### Screening crystals that contain hafnium for a target effective hole mass

Which of 11 crystals that contain hafnium has an effective hole mass of 2.845 mₑ, within 0.010 mₑ? I calculate the effective hole mass with PBE+D3(BJ) in VASP, one candidate at a time. Earlier calculations provide the band gap for all candidates, as follows.

```
candidate           band gap (eV)
ZrHfSe2S2 (P3m1)            0.446
ZrHf2S6 (C2/m)              0.767
ZrHf3S8 (C2/m)              0.773
ZrHfSi2O8 (Pmm2)            2.866
ZrHfSeS3 (Pm)               0.568
ZrHfSeS5 (Pm)               0.682
Zr4Hf3SnS16 (C2/m)          0.430
Hf3PtS8 (P2/m)              0.902
ZrHf3SeS7 (Cm)              0.617
Hf3Se5S (Cm)                0.371
Hf5Se2S8 (P-3m1)            0.421
```

Earlier results for crystals that contain hafnium show that those with a larger band gap mostly have a larger effective hole mass. I use this to choose the next candidate.

1. For ZrHf2S6, the first candidate, the effective hole mass comes out as 0.644 mₑ.
2. Below the target. A crystal with a larger band gap comes next, Hf3PtS8 with 0.902 eV, giving 0.606 mₑ.
3. The rule of thumb fails for Hf3PtS8: its result is further from the target. So the band gap does not settle it, and I keep searching. Because the last result is too low, we move to ZrHfSi2O8, whose band gap of 2.866 eV is larger. The calculation yields 2.843 mₑ.

This is the crystal I was looking for, so the search ends here.